Using PW91 calculations in SIESTA, one crystal at a time, we look among 10 films that contain scandium for an ionisation energy of 5.193 eV, within 0.070 eV. The crystal structures used here had been relaxed beforehand with another method, PBE. The band gap of every candidate is already known from earlier calculations, and the values are collected in the following table.

```
candidate,crystal structure,film,band gap (eV)
Sc3Al2GaN6(11-20),–,"9 Å, Ga at the surface",0.973
ScN(001),rock salt,4.5 Å,0.491
YScInN3(010),Imm2,9.5 Å,1.244
Sc3Al2InN6(11-20),–,"9 Å, In at the surface",0.477
Sc2GaN3(10-10),P-3m1,5.5 Å,2.037
ScAlN2(11-20),–,"9 Å, Al at the surface",0.952
Sc3AlN4(11-20),R-3m,6.3 Å,1.146
Sc2Se3(010),Pnma,3.8 Å,2.137
ScAlInN3(11-20),P3m1,9.4 Å,0.395
Sc3Al2BN6(11-20),–,"9 Å, B at the surface",0.789
```

Among films that contain scandium, earlier results show that a larger band gap mostly goes with a higher ionisation energy. This trend helps us decide which candidate to try next.

1. Beginning with ScAlInN3(11-20), we find 4.385 eV.
2. This is too low, so we turn to a crystal with a larger band gap: ScAlN2(11-20), whose band gap is 0.952 eV. It gives 3.670 eV.
3. This time the rule of thumb fails: ScAlN2(11-20) lies further from the target than before, so the band gap cannot be all that counts. The search continues. We are below the target and therefore move to a larger band gap. For Sc2GaN3(10-10), at 2.037 eV, we find 5.214 eV.

This crystal is therefore the one we were looking for.